Which pressure brings the lattice parameter c of Sc5C3N (P6_3mc) to 22.7345 Å? We accept results within 0.0200 Å. Each run is done with Quantum ESPRESSO at the PBEsol level. Only the settings 0, 1.5, 3 and 6 GPa are available for runs.

At 1.5 GPa, the first calculation gives 22.8313 Å. So far the result is too high. From physics, pressure usually shortens the lattice parameters. The next setting is chosen on the side this points to. 3 GPa gives 22.7385 Å. That is close enough to 22.7345 Å. We stop after two runs.